### Searching among crystals that contain phosphorus for a given shear modulus

Among 16 crystals that contain phosphorus, the search is for a crystal with a shear modulus of 50.00 GPa, within 3.00 GPa, and the candidates are taken one by one and calculated with MACE-MPA-0 using MACE.

Previous calculations supply the formation energy of all candidates considered here, which are listed in the following table.

| candidate | structure | formation energy (eV/atom) |
|---|---|---|
| Al8Sb4AsP3 | R3m | -0.3132 |
| ZrTaPC | P4/mmm | -0.5450 |
| Ga5SbAs2P2 | R3m | -0.3059 |
| Mg2AlInP2O10 | P2_1 | -2.6121 |
| AlGaPN | P3m1 | -0.4981 |
| Al2Ga4SbAs2P3 | Cm | -0.3863 |
| CrMoP2 | P-6m2 | -0.5621 |
| In5As2P3 | I-4m2 | -0.2377 |
| CsP2 | cubic Laves | 0.4466 |
| AlIn5As2P4 | Cm | -0.2900 |
| ZnPbAsP | P3m1 | 0.0282 |
| Zn2GaPN4 | I-4 | -0.4584 |
| Ga5As2P3 | R3m | -0.3927 |
| Sc2AlGa3PN5 | P3 | -0.9508 |
| Y3Sb2P | Immm | -1.2836 |
| Ga3As2P | Imm2 | -0.3839 |

Earlier results for crystals that contain phosphorus show that those with a higher formation energy mostly have a lower shear modulus, and this trend guides the choice of candidates.

1. For the first candidate, Al8Sb4AsP3, the result is 29.06 GPa.
2. Because the value is below the target, Sc2AlGa3PN5 is tried next, since its formation energy of -0.9508 eV/atom is lower. It returns 48.71 GPa.

The target is met by Sc2AlGa3PN5, whose value of 48.71 GPa was reached after two runs.